The question is at which pressure the mean nearest-neighbour distance of Sc2Ge2O7 (C2/m) reaches 1.7999 Å, within 0.0010 Å. This can be answered with calculations using CHGNet 0.3.0+D3(BJ) in the chgnet package. Runs can be set up at 0, 3, 6, 9 and 12 GPa, but not at any setting other than these.

I started at 0 GPa, which gives 1.8148 Å. The value so far is too high. Since pressure usually brings the atoms closer together, the next setting to try is 6 GPa, which gives 1.7998 Å. That falls within the tolerance around the target, which ends the search.